The aim was to find which of 8 crystals that contain tungsten had a minimum direct gap of 1.6 eV, within 0.1 eV. The minimum direct gap was calculated for one candidate at a time with RPBE in SIESTA. The table below records the volume per atom of each candidate, taken from earlier calculations.

| candidate | structure | volume per atom (Å³) |
|---|---|---|
| WSnO5 | Pm | 14.237 |
| W2MoO9 | Cmmm | 15.475 |
| HfWO5 | Pm | 14.250 |
| WSnO5 | Pmn2_1 | 15.077 |
| WO3 | ReO3 type | 14.178 |
| TiWO5 | Pmn2_1 | 13.973 |
| HfWO5 | Pmn2_1 | 14.851 |
| TiWO5 | Pm | 13.592 |

Among crystals that contain tungsten, a larger volume per atom had mostly gone with a smaller minimum direct gap in earlier results. The search used this as a guide, within crystals that contain tungsten only. The first calculation, for WSnO5 (Pm), returned 1.3 eV. The result lay below the target. The next candidate, TiWO5 (Pmn2_1), had a smaller volume per atom (13.973 Å³) and gave 2.1 eV. A linear estimate from the last two results placed the target near a volume per atom of 14.138 Å³. The closest candidate left was WO3, at 14.178 Å³, which gave 1.6 eV. With this result inside the tolerance, the crystal was identified and no further candidates were examined. The search used three runs.